**Choosing share of Co replaced by Ru to set the lattice parameter c of Co2NiRh (Pmm2)**

Using PBE in the unnamed plane-wave code, I look for the share of Co replaced by Ru at which Co2NiRh (Pmm2) reaches a lattice parameter c of 4.4691 Å, within 0.0040 Å. Runs are available at 0, 6.25, 12.5 and 25 % and at no other settings.

At 0 %, the result is 4.4479 Å.

My first run used the setting at one end of the range, and its result came out too low. That leaves only settings on one side, so I ran 6.25 % next, which gives 4.4695 Å.

That is within the tolerance, so the search ends here.

Between the runs, an interpolation puts the exact value of 4.4691 Å at about 6.13 %.